This entry determines the strain along [001] under uniaxial stress at which the minimum optical phonon frequency of Cu3Au (Cu3Au type) reaches 117.13 cm⁻¹, within 0.40 cm⁻¹, using EAM calculations in LAMMPS. Runs exist for 0, +1, +2 and +3 % only.

Starting at +3 % yields 113.98 cm⁻¹.

Too low a value at the very first setting, which lies at one end of the range, leaves settings on one side only. Of these, +1 % is tried next and gives 119.97 cm⁻¹.

Drawing a straight line through the two latest results puts the target near +1.9 %. At +2 %, the nearest setting, the result is 117.08 cm⁻¹.

The search is complete after three runs, since the result lies within the tolerance.